Calculations with PBE, run in VASP 6.6.1, are used to find the biaxial strain in the (001) plane at which Ta3VO8 (P2/m) has a volume per atom of 11.54 Å³ to within 0.02 Å³. Calculations are restricted to -2, -1, 0, +1 and +2 %, with no values in between.

The search starts at 0 %, which gives 11.73 Å³.

So far the value is too high. It is known that stretching a crystal usually gives it more volume. Accordingly, -2 % is tried next and gives 11.53 Å³.

That meets the target of 11.54 Å³ within the tolerance, and the search stops after two runs.

For exactly 11.54 Å³, interpolation between the runs gives a setting of about -1.90 %.